The question here is at which biaxial strain in the (001) plane the in-plane stress of Si11Sn (C222) reaches -3.77 GPa, to within 0.30 GPa. We answer it with PBEsol calculations in GPAW. The calculations can only be run at the following settings: -1.6, -0.8, +0.8 and +1.6 %.

Our first calculation is at +1.6 %. The result is 3.09 GPa. The result so far is too high. Since more stretching needs more tensile stress, the next setting should lie on the side that corrects this, so we ran +0.8 %, which gave 1.80 GPa. We are closer but not there yet. Continuing in the same direction to -1.6 %, we find -3.57 GPa. This meets the target within the tolerance, and the search stops here. All together, three runs were made.